It is to be determined at which pressure the volume per atom of Li2WSnO6 (P4/m) reaches 11.05 Å³, within 0.03 Å³. This is answered by calculations with PET-OMAD-S in UPET. The available settings are limited to 0, 2.5, 5 and 10 GPa, and no runs are possible at other values.

At 0 GPa, a value of 11.25 Å³ is obtained in the first run.

The value obtained so far is too high. Since pressure lowers the volume per atom, the next run is made with 2.5 GPa, which gives 11.06 Å³.

This result is accepted as within the tolerance, and the search is concluded.